**Search over share of Al replaced by Sc for a target density in InAlN2 (P3m1)**

Below, the share of Al replaced by Sc is varied for InAlN2 (P3m1) until its density lies within 0.01 g/cm³ of 5.48 g/cm³. The calculations were done in UPET 0.3.1 with PET-MAD-S 1.6. Keep in mind that runs exist for 0, 33.3, 66.7 and 100 % only.

The first run, at 33.3 %, gives 5.40 g/cm³.

The result is below the target. A single run does not tell us the direction, so a second one follows at 66.7 %, giving 5.30 g/cm³.

The last two runs, joined by a straight line, point to about 7 %. The nearest available setting is 0 %. It gives 5.48 g/cm³.

Since this is within the tolerance, the search is complete.